Required share of Cu replaced by Ag for a target volume per atom in In3Cu4Sn (Pmm2)

For In3Cu4Sn (Pmm2), which share of Cu replaced by Ag gives a volume per atom of 20.29 Å³ within 0.20 Å³? Calculations with PET-OMat-S in UPET 0.3.1 answer this. Runs are possible at 0, 25, 50, 75 and 100 % only.

First run, at 100 %: 22.03 Å³. Too high on the first run, which used an end setting. The remaining settings all lie on one side. Next: 75 %. Result: 21.12 Å³. The last two points, joined by a straight line, hit the target near 52 %. Next run: 50 %. Result: 20.25 Å³. This is within the tolerance. The search ends after three runs.